### Identifying a crystal with a target maximum zone-centre phonon frequency without LO shift among crystals with the cubic Laves structure that contain nickel

Which of 9 crystals with the cubic Laves structure that contain nickel has a maximum zone-centre phonon frequency without LO shift of 267 cm⁻¹, within 5 cm⁻¹? We calculated the maximum zone-centre phonon frequency without LO shift with PBEsol in VASP, one candidate at a time. As a starting point, the table below lists the volume per atom of each candidate as obtained in earlier calculations.

| candidate | volume per atom (Å³) |
|---|---|
| HfNi2 | 13.244 |
| YNi2 | 14.709 |
| LuNi2 | 14.116 |
| LaNi2 | 15.775 |
| ScNi2 | 13.176 |
| ZrNi2 | 13.521 |
| TiNi2 | 12.074 |
| CaNi2 | 14.729 |
| ThNi2 | 15.679 |

The choice of candidates was guided by earlier results for crystals with the cubic Laves structure that contain nickel, in which a larger volume per atom mostly goes with a lower maximum zone-centre phonon frequency without LO shift.

The first candidate, ZrNi2, gives a maximum zone-centre phonon frequency without LO shift of 339 cm⁻¹. With the value above the target, the search moved to CaNi2, a crystal with a larger volume per atom (14.729 Å³), which gives 247 cm⁻¹. A straight line through the two most recent results meets the target at a volume per atom near 14.466 Å³. The nearest remaining candidate, YNi2 with 14.709 Å³, gives 264 cm⁻¹. This crystal thus satisfies the target of 267 cm⁻¹ within the tolerance and is the one sought.